**Shear strain ε_xy and the shortest interatomic distance of Ta (bcc)**

This section determines the shear strain ε_xy at which the shortest interatomic distance of Ta (bcc) reaches 2.844 Å, within 0.002 Å, using PBE calculations in the unnamed code. Runs can be carried out at 0, +0.29, +0.57, +0.86, +1.14, +1.43, +1.71 and +2 %, and at no other setting.

The opening run is made at 0 % and gives 2.876 Å. The value from the first run, made at the end of the available range, is too high. The search accordingly moves to the settings that remain on one side, beginning with +0.86 %, which gives 2.859 Å. By a linear estimate through the last two points, the target lies at about +1.62 %. The next run therefore uses +1.71 % and gives 2.843 Å. The result therefore matches the target of 2.844 Å within the tolerance, and no further runs are needed.

All runs described above appear in the table below, in the order of their execution.

| strain (%) | shortest distance (Å) |
|---|---|
| 0 | 2.876 |
| 0.86 | 2.859 |
| 1.71 | 2.843 |